For Al2PN (P-6m2), the pressure is to be found at which the density equals 2.762 g/cm³ within 0.010 g/cm³. Runs are made with LDA in SIESTA. Runs are limited to the following settings: 0, 2, 4 and 6 GPa.

The initial run is carried out at 0 GPa and gives 2.622 g/cm³. The current value being too low, the next setting is taken on the side indicated by the fact that pressure raises the density. At 4 GPa, 2.763 g/cm³ is found. The tolerance is met, and no further runs are needed. In all, two runs were made. Interpolation between the calculated points places exactly 2.762 g/cm³ at roughly 3.97 GPa.